For Cu2HgI4 (I-42m), the strain along [110] under uniaxial stress is varied until the transverse strain comes to -0.3 % within 0.1 %. Method: GFN1-xTB, program: tblite. No settings other than -2.4, -1.2, +1.2 and +2.4 % can be run.

The first run is made at -2.4 %. Result: 0.5 %. Because a crystal that is stretched in one direction usually shrinks across it, and the value obtained so far is too high, the search was moved to -1.2 %. This run gave 0.3 %. The last two runs, joined by a straight line, put the target near +2.4 %. At +2.4 %, the nearest available setting, -0.5 % is obtained. The linear estimate is about +1.5 %. Nearest setting: +1.2 %. Result: -0.2 %. The value is within the tolerance, and the search was stopped here, after four runs.